### Tuning the change in volume per atom of Zr3Hf2O10 (R-3m) by pressure

The target is a change in volume per atom of -2.0 % for Zr3Hf2O10 (R-3m), with an accepted deviation of 0.1 %. The required pressure is found from a series of PBE calculations in VASP. Calculations can be performed only at 2.5, 5, 7.5 and 10 GPa.

The initial setting is 7.5 GPa, for which the calculation gives -2.9 %. The value obtained so far lies below the target. To determine the direction in which to proceed, a run at 10 GPa is added, and -3.7 % is obtained. The last two runs are joined by a straight line, which meets the target at roughly 4.7 GPa. A run at 5 GPa, the nearest available setting, yields -2.0 %. This result is accepted as within the tolerance, and the search is concluded.